Which strain along [110] under uniaxial stress brings the mean nearest-neighbour distance of SiC (zinc blende) to 1.8650 Å, within 0.0010 Å, was established by successive MS2 calculations with VASP. Only the settings -2.4, -1.2, 0, +1.2 and +2.4 % can be examined, as the runs are restricted to these values.

The first calculation, at 0 %, gives 1.8844 Å. It is known that stretching a crystal usually moves its atoms apart. As the result so far was too high, the search continued with −1.2 %, yielding 1.8748 Å. From the last two runs, a linear estimate puts the target at roughly −2.4 %. The closest setting that can be used is −2.4 %, where the value is 1.8656 Å. That result falls within the tolerance, which brought the search to an end.

A summary of every run described above, listed in chronological order, is provided in the table below.

| strain (%) | mean nearest-neighbour distance (Å) |
|---|---|
| 0 | 1.8844 |
| −1.2 | 1.8748 |
| −2.4 | 1.8656 |